**Searching among films that contain tellurium for a target minimum direct gap**

The question is which of 9 films that contain tellurium reaches a minimum direct gap of 0.90 eV, to within 0.04 eV. Each candidate is calculated in turn using PBE in the unnamed plane-wave code.

Earlier calculations provide the mean nearest-neighbour distance of each candidate, as listed below.

```
candidate         crystal structure    film  mean nearest-neighbour distance (Å)
Hg5Te2S3(11-20)                 R3m   4.4 Å                               2.5447
MgZn2Te3(11-20)                P3m1   4.4 Å                               2.6221
BeCdTeSe(11-20)                P3m1  10.4 Å                               2.3673
Cd2TeSe(11-20)                 P3m1   6.8 Å                               2.6789
CdPbTe2(11-20)                 R-3m   4.5 Å                               2.8672
ZnBe3TeSe2S(010)                 Cm  11.4 Å                               2.2072
GeSnTeSe(11-20)                 R3m  14.9 Å                               2.7433
MgTe(001)                 rock salt  14.9 Å                               2.9198
CdHgTeSe(11-20)                P3m1   4.5 Å                               2.6529
```

Earlier results for films that contain tellurium show that those with a larger mean nearest-neighbour distance mostly have a smaller minimum direct gap. This was used to guide the choice of the next candidate.

Starting with BeCdTeSe(11-20), the calculated minimum direct gap is 1.65 eV.

Too high, so a crystal with a larger mean nearest-neighbour distance is tried: Cd2TeSe(11-20), at 2.6789 Å, which gives 1.66 eV.

Cd2TeSe(11-20) moves the result away from the target instead of closer, so other factors besides the mean nearest-neighbour distance matter. The search goes on. Since the value is too high, the next candidate is MgTe(001), with a larger mean nearest-neighbour distance of 2.9198 Å. Its result is 0.88 eV.

This is within the tolerance, and the search ended after three runs with this crystal.